The task was to find, by calculation with PBEsol in ABINIT, the share of Ga replaced by B at which GaP (zinc blende) has a density of 4.168 g/cm³ within 0.050 g/cm³. I should say that runs are possible at 0, 25, 50, 75 and 100 % and at nothing in between.

I started at 50 %, which gave 3.810 g/cm³. This is below the target, but a single run doesn't show which way to move. A second run at 25 % gave 4.027 g/cm³.

A straight line through the last two runs reaches the target at about 9 %. The nearest setting available is 0 %, which gave 4.146 g/cm³. This result is close enough to 4.168 g/cm³, so no further runs are needed. The search took three runs in total.

I have collected all of these runs in the table below, kept in the order in which they were made.

| share replaced (%) | density (g/cm³) |
|---|---|
| 50 | 3.810 |
| 25 | 4.027 |
| 0 | 4.146 |